Target: a density of states near the Fermi level of 0.37 states/eV per atom, within 0.04 states/eV per atom, among 9 crystals of space group Imm2. Each candidate is calculated in turn with PW91 in FLEUR MaX-R8.1. Structures used here had been relaxed beforehand with PBEsol. Each candidate's mean atomic mass is available beforehand, as listed here.

| candidate | mean atomic mass (u) |
|---|---|
| SrLaBi | 145.2 |
| PtIr3 | 192.9 |
| Nb2SnS | 84.1 |
| CoNiCu | 60.4 |
| PtRu3 | 124.6 |
| Si3GeC2 | 30.2 |
| Nb2PbS | 106.3 |
| GePb3C2 | 119.7 |
| ZrHf2Ti2N5 | 61.4 |

Guided by earlier results for crystals of space group Imm2, where a higher mean atomic mass mostly came with a higher density of states near the Fermi level, the search picks candidates accordingly. Run 1: Si3GeC2, with 0.14 states/eV per atom. Next, ZrHf2Ti2N5, picked for its higher mean atomic mass of 61.4 u because the last value was too low. It returns 0.35 states/eV per atom. The crystal meets the requirement, so no further candidates are checked. Total: two runs.